The aim is to find which of 10 crystals of space group R-3m has a Debye temperature of 706 K, within 20 K. The Debye temperature is calculated for one candidate at a time with PET-OMAD-S in UPET.

Values of mean nearest-neighbour distance from earlier calculations are collected for all candidates in the following table.

| candidate | mean nearest-neighbour distance (Å) |
|---|---|
| K4CdBi2 | 3.2418 |
| ZrAl2B6 | 1.9839 |
| AuSbS2 | 2.6847 |
| InSbTe2 | 3.1092 |
| Sr2IN | 2.8271 |
| Zr2Ti4NbN7 | 2.1526 |
| ZnPbTe2 | 2.9476 |
| Mg2PI | 2.7293 |
| LiSbTe2 | 2.9893 |
| Zr2Hf3N5 | 2.2398 |

The next candidate was chosen using a trend from earlier results for crystals of space group R-3m: a larger mean nearest-neighbour distance mostly goes with a lower Debye temperature.

Sr2IN is calculated first, with a result of 255 K. The value lies below the target. The next candidate, Zr2Ti4NbN7, has a smaller mean nearest-neighbour distance of 2.1526 Å and gives 714 K. The target is met by Zr2Ti4NbN7, with 714 K. The search took two runs.